For Nb6CoCu (Pm-3), at which strain along [001] under uniaxial stress does the volume per atom come to 15.82 Å³ within 0.02 Å³? This is settled by PBEsol calculations in VASP 6.6.1. Runs can only be done at -1.6, -0.8, 0, +0.8 and +1.6 %. Nothing in between is available.

At 0 % the calculation returns 15.97 Å³. Because stretching a crystal usually gives it more volume, and the current value is too high, -1.6 % is the setting to try next. It gives 15.82 Å³. Inside the tolerance, so no further runs are needed. Two runs in all.